## Searching films that contain tellurium for a wanted electron affinity

The goal is to find, among 15 films that contain tellurium, one with an electron affinity of 3.879 eV to within 0.030 eV. We compute the electron affinity candidate by candidate, using LDA in SIESTA 5.4.2. Just so it's clear where the structures come from, they had been relaxed with PBE beforehand, not with the method used for these values. Earlier calculations have the band gap for all the candidates, listed below.

\begin{tabular}{lrrr}
\hline
candidate & crystal structure & film & band gap (eV) \\
\hline
Mg4Te3Se(010) & Cm & 6.8 Å & 2.558 \\
SnPbTeSe(11-20) & R3m & 6.7 Å & 0.513 \\
MgCd2Te3(11-20) & P3m1 & 7.0 Å & 1.763 \\
Pb6Te2SeS3(110) & P2/m & 11.5 Å & 0.449 \\
MgCd3HgTe5(100) & Imm2 & 4.7 Å & 1.892 \\
SnTe(110) & rock salt & 9.0 Å & 0.596 \\
Zn2Hg3Te3Se2(11-20) & R3m & 4.5 Å & 1.865 \\
Cd2HgTe2Se(010) & Imm2 & 4.6 Å & 1.689 \\
MgCdTe2(11-20) & P3m1 & 9.3 Å & 2.009 \\
ZnHg2Te2Se(100) & I-4m2 & 9.0 Å & 0.846 \\
PtTeSe(11-20) & P3m1 & 3.9 Å & 0.569 \\
Zn5TeSe4(100) & I-4m2 & 8.3 Å & 1.670 \\
Zn3Cd3TeSe3S2(10-10) & P31m & 18.9 Å & 1.261 \\
HgTe(10-10) & P3\_221 & 6.9 Å & 0.832 \\
InAuTe2(11-20) & P3m1 & 9.3 Å & 0.856 \\
\hline
\end{tabular}

Going by earlier results for films that contain tellurium, those whose band gap is larger mostly have an electron affinity that is smaller. That steers the next pick.

1. The first candidate is Zn3Cd3TeSe3S2(10-10), and it gives 4.467 eV.
2. The value is too high. A crystal with a larger band gap is taken next, Mg4Te3Se(010) (2.558 eV), and gives 3.364 eV.
3. A straight line through the last two results puts the target at a band gap of about 1.952 eV. Of the candidates left, MgCdTe2(11-20) is nearest, at 2.009 eV, and gives 3.775 eV.
4. If the change between the last two results were linear, the target would sit at a band gap of about 1.870 eV. Among those left, Zn2Hg3Te3Se2(11-20) is closest at 1.865 eV. It gives 3.728 eV.
5. That didn't go as expected. With Zn2Hg3Te3Se2(11-20) we landed further from the target, so clearly the band gap isn't all that matters. Since the value is too low, the next choice is Zn5TeSe4(100), whose band gap is smaller at 1.670 eV. The result is 3.893 eV.

So the search is over, since this crystal is the one being looked for.